**A search of crystals of space group Pmm2 for a given band gap**

Which of 12 crystals of space group Pmm2 has a band gap of 0.714 eV, within 0.100 eV? To find out, the band gap was calculated for one candidate after another with r2SCAN+rVV10 in the unnamed code.

For each of the candidates, the formation energy is known from previous calculations. These values are given below.

```
candidate    formation energy (eV/atom)
ZrHf2Pb3O9                        −2.79
NiCu7Ag2Ir2                        0.18
LaYNi2C4                          −0.42
TiTaMo2Te8                        −0.40
Sr2TaBiO6                         −2.66
HfSi2GeO8                         −2.52
Pb6Te3Se2S                        −0.57
Sr2NbBiO6                         −2.60
HfTi2GeS8                         −1.23
In2NiCu7Ag2                        0.08
Si7C9                              0.80
MgGe5O6                           −1.36
```

For crystals of space group Pmm2, earlier results suggest that a higher formation energy usually goes with a smaller band gap. This trend helped to decide which candidate to try next. First, Pb6Te3Se2S was calculated, and the result is 0.520 eV. Since the result is too low, I moved to HfTi2GeS8, whose formation energy is lower at −1.23 eV/atom, and this gives 0.408 eV. HfTi2GeS8 gives a result further from the target, which goes against the rule of thumb and shows that the formation energy is not all that counts. The search continues below. Since the result is too low, I moved to HfSi2GeO8, whose formation energy is lower at −2.52 eV/atom, and this gives 3.880 eV. A linear estimate based on the last two results suggests a formation energy of about −1.34 eV/atom. Of the remaining crystals, MgGe5O6 (−1.36 eV/atom) lies nearest to this, and its result is 0.776 eV. The result is within the tolerance of the target, which means this is the crystal being looked for. The search took four runs.